Screening crystals of space group P6_3/mcm for a target longitudinal speed of sound

Which of 11 crystals of space group P6_3/mcm has a longitudinal speed of sound of 5.769 km/s, within 0.080 km/s? We calculate the longitudinal speed of sound for one candidate at a time with MACE-MPA-0 in MACE 0.3.16.

Earlier calculations provide the volume per atom for all candidates, as listed here.

```json
[
  {"candidate": "Hf3Ta2Al3", "volume per atom (Å³)": 18.666},
  {"candidate": "Ta3SnSe6", "volume per atom (Å³)": 24.234},
  {"candidate": "Sc5FeSb3", "volume per atom (Å³)": 21.473},
  {"candidate": "Zr5Bi3P", "volume per atom (Å³)": 22.073},
  {"candidate": "Zr5Bi3As", "volume per atom (Å³)": 22.381},
  {"candidate": "Zr5Bi3Sb", "volume per atom (Å³)": 23.363},
  {"candidate": "Sr6GaN5", "volume per atom (Å³)": 21.266},
  {"candidate": "Lu2Si3O9", "volume per atom (Å³)": 13.047},
  {"candidate": "Sc5NiSb3", "volume per atom (Å³)": 21.265},
  {"candidate": "Zr3Ta2Si3", "volume per atom (Å³)": 17.793},
  {"candidate": "Zr3Mo2Si3", "volume per atom (Å³)": 17.022}
]
```

For crystals of space group P6_3/mcm, earlier results link the two properties. Those with a larger volume per atom mostly have a lower longitudinal speed of sound. The next candidate is chosen on this basis. First candidate: Zr3Mo2Si3. Result: 6.458 km/s. This is too high. So a crystal with a larger volume per atom is next: Hf3Ta2Al3, with 18.666 Å³. It gives 4.442 km/s. A linear estimate from the last two results gives a volume per atom of about 17.584 Å³. The closest remaining candidate is Zr3Ta2Si3, at 17.793 Å³. The result is 5.797 km/s. The search is complete. This is the crystal it was looking for.